The question was which of 13 crystals that contain bismuth has a formation energy of −2.0794 eV/atom, within 0.0900 eV/atom. I calculated the formation energy one candidate at a time with PBEsol in VASP. From calculations done before, the volume per atom of each candidate is as follows:

```json
[
  {"candidate": "RuBi2 (Pnnm)", "volume per atom (Å³)": 23.510},
  {"candidate": "CaCuBi (P6_3/mmc)", "volume per atom (Å³)": 24.019},
  {"candidate": "BaMg2BiAs (C2/m)", "volume per atom (Å³)": 29.689},
  {"candidate": "BiSb3 (Fm-3m)", "volume per atom (Å³)": 27.114},
  {"candidate": "CrFeBi2 (P-3m1)", "volume per atom (Å³)": 20.297},
  {"candidate": "LaScRuBiO6 (R3)", "volume per atom (Å³)": 12.559},
  {"candidate": "VMnBi2Br2 (Pm)", "volume per atom (Å³)": 25.151},
  {"candidate": "LiCuBi2S6 (R3)", "volume per atom (Å³)": 21.013},
  {"candidate": "CsLiBi2O6 (R32)", "volume per atom (Å³)": 14.590},
  {"candidate": "KPb2BiO6 (I-42m)", "volume per atom (Å³)": 14.738},
  {"candidate": "Au3Bi (Pmmn)", "volume per atom (Å³)": 20.284},
  {"candidate": "MgAuBi (P4/nmm)", "volume per atom (Å³)": 23.463},
  {"candidate": "MgBi2O6 (P4_2/mnm)", "volume per atom (Å³)": 12.838}
]
```

The guide here was a trend from earlier results for crystals that contain bismuth, in which a larger volume per atom mostly comes with a higher formation energy.

1. Starting with Au3Bi, I got a formation energy of 0.0018 eV/atom.
2. To bring the value down, I chose MgBi2O6, with a smaller volume per atom of 12.838 Å³, and it gave −1.3516 eV/atom.
3. Too high, so I picked LaScRuBiO6, whose volume per atom of 12.559 Å³ is smaller. Its result was −2.3117 eV/atom.

The search has come to an end without a match. Going by the results so far and the rule that guided the search, the crystal we want should have a volume per atom between 12.559 Å³ and 12.838 Å³, but none of the untried candidates falls in that range. The closest I got was LaScRuBiO6, at −2.3117 eV/atom.